Question: which of these 13 crystals of 5 elements reaches a mean nearest-neighbour distance of 1.78 Å, within 0.03 Å? We answer it with SevenNet-l3i5 in SevenNet, one candidate per run. Each candidate has a known mean atomic mass. You find it in the following table.

```
candidate	structure	mean atomic mass (u)
TiV3CoPd3Si4	Pm	57.60
Ni2PdPtIr4Si8	Cm	88.28
LuYIr6B3C	P-6m2	121.80
KCaCO3F	P-6m2	22.60
SrLi2TaNbO7	Cmmm	40.61
LiHfTiBiO6	R3	53.83
Li2Ta2SiGeO10	C2	39.78
SrLi2TaNbO7	Cmcm	40.61
BaAg2GeSe3S	Cm	86.83
TaNb3Ge4Sb2As2	I4mm	95.30
BaSrHfTiO6	I-4	54.73
KNaNbVO6	Pmmm	30.19
BaCaZrNbO6	F-43m	45.75
```

We use a trend from earlier results. In crystals of 5 elements, a higher mean atomic mass usually comes with a larger mean nearest-neighbour distance. We start with KNaNbVO6. Its mean nearest-neighbour distance comes out as 2.10 Å. This is too high. So we pick a crystal with a lower mean atomic mass: KCaCO3F, with 22.60 u. It gives 1.79 Å. The search ends here, after two runs. This is the crystal we looked for.